For YTaO4 (P2_1), we look for the biaxial strain in the (001) plane that brings the band gap to 5.17 eV, allowing a deviation of 0.01 eV, and we do so by running HSE06@PBE calculations in GPAW. The crystal structures used here had been relaxed beforehand with PBEsol. The only settings at which we can run the calculation are -2, -1, 0, +1 and +2 %.

The search opens with a run at 0 %, which gives 5.02 eV.

Since the result is too low and one point does not reveal the direction, we try -2 % next and obtain 5.17 eV.

The result therefore lies close enough to the target of 5.17 eV, and we stop after two runs.